### Density of Cr5B3 (I4/mcm) as a function of strain along [001] under uniaxial stress

Which strain along [001] under uniaxial stress gives Cr5B3 (I4/mcm) a density of 6.740 g/cm³ within 0.006 g/cm³? Calculations with PBE in VASP answer this. Only -3.6, -2.4, -1.2 and 0 % can be used as settings for the runs.

At 0 %, the first calculation yields 6.618 g/cm³. The current value is too low. It is known that stretching a crystal usually lowers its density. Accordingly, -2.4 % comes next and yields 6.700 g/cm³. The last two runs, joined by a straight line, point to about -3.6 %. At -3.6 %, the nearest setting available, the result is 6.742 g/cm³. This is within the tolerance, so the search ends after three runs.

The table gives every run in the order of execution.

| strain (%) | density (g/cm³) |
|---|---|
| 0 | 6.618 |
| -2.4 | 6.700 |
| -3.6 | 6.742 |